The aim is to find, among 10 crystals that contain indium, one with a minimum optical phonon frequency of 165.2 cm⁻¹, within 5.0 cm⁻¹. Candidates are calculated one by one with PET-OMat-S in UPET 0.3.1.

Each candidate's bulk modulus is already known from earlier calculations, as listed below.

```
candidate          bulk modulus (GPa)
In4CoPd (P4/mmm)                78.20
AlIn2PN2 (Pm)                   97.95
In6Sb5As (P-4m2)                40.01
Cr3In2Fe3 (P-6m2)              102.13
InAu10Bi (C2)                  110.15
Ti4AlInC2 (P-6m2)              130.15
Sc5AlInN7 (Cm)                 190.26
Sc3InC (Pm-3m)                  95.09
InAlN2 (R-3m)                  188.95
InCuTe2 (R-3m)                  57.16
```

The choice is guided by earlier results for crystals that contain indium: where the bulk modulus is higher, the minimum optical phonon frequency is mostly higher as well.

1. Starting with In6Sb5As gives 29.0 cm⁻¹.
2. Since the value is too low, InAlN2 is tried next for its higher bulk modulus of 188.95 GPa. It gives 175.1 cm⁻¹.
3. That is too high, so the next candidate has a lower bulk modulus: Ti4AlInC2, at 130.15 GPa. It gives 75.3 cm⁻¹.

After three runs, no match has been found. The results and the guiding rule place the bulk modulus of the wanted crystal between 130.15 GPa and 188.95 GPa, but no untried candidate lies in that interval. The nearest value came from InAlN2: 175.1 cm⁻¹.